**Search over biaxial strain in the (0001) plane for a specified density of Se (P3_221)**

The aim is to find the biaxial strain in the (0001) plane that brings the density of Se (P3_221) to 5.361 g/cm³, within a tolerance of 0.010 g/cm³. The calculations are carried out with PBE+D3(BJ) in VASP. No settings other than -3.6, -2.4, -1.2 and 0 % could be computed in this series.

The initial run at -1.2 % returned 5.460 g/cm³.

Given that stretching a crystal usually lowers its density, a value that is too high indicates on which side the next setting should lie. Accordingly, 0 % was chosen and gave 5.365 g/cm³.

The target is thus met within the tolerance, and the search concludes.